## Determination of the strain along a shortest lattice vector under uniaxial stress yielding a specified mean nearest-neighbour distance for Ga4In2Se3S3 (single layer)

Calculations with MACE-MPA-0 in MACE were used to find the strain along a shortest lattice vector under uniaxial stress at which Ga4In2Se3S3 (single layer) attains a mean nearest-neighbour distance of 2.4531 Å, within 0.0006 Å. No settings other than 0, +1.5, +3 and +6 % can be used in the calculations.

At 0 %, the first calculation yielded 2.4491 Å. Because stretching a crystal usually moves its atoms apart, a value that is too low indicates on which side the next setting should lie. Accordingly, +3 % was tried, with a result of 2.4566 Å. A linear estimate from the last two runs places the target near +1.6 %. The run was made at +1.5 %, the closest setting available, and gave 2.4532 Å. The value agrees with the target of 2.4531 Å within the tolerance, and the search was therefore stopped after three runs.